**Determination of the biaxial strain in the (110) plane that sets the density of GaN (zinc blende)**

The aim is to find the biaxial strain in the (110) plane at which GaN (zinc blende) has a density of 6.32 g/cm³, within 0.02 g/cm³. The density is calculated with PBEsol+D3(BJ) in the unnamed code. The available settings are restricted to -1.2, 0, +1.2 and +2.4 %.

Run 1 is made at 0 %. Result: 6.21 g/cm³. With the result too low, the search turns to the side indicated by physics: stretching a crystal usually lowers its density. Accordingly, −1.2 % is run next and returns 6.32 g/cm³. This is within the tolerance of the target, and the search stops after two runs.